For TiNbAlC (P-3m1), the volume per atom is to be brought to 14.478 Å³ within 0.030 Å³ by choosing the biaxial strain in the (0001) plane. Runs use PBE in CP2K. The choice is restricted to -1.5, -0.75, 0, +0.75 and +1.5 %.

First run at -1.5 %: the result is 14.034 Å³. The value so far is too low. Since stretching a crystal usually gives it more volume, the next setting is 0 %, on the side this points to. It gives 14.341 Å³. The last two runs, joined by a straight line, point to about +0.67 %. The run is made at +0.75 %, the nearest setting, and gives 14.493 Å³. The result is within the tolerance. The search is complete after three runs.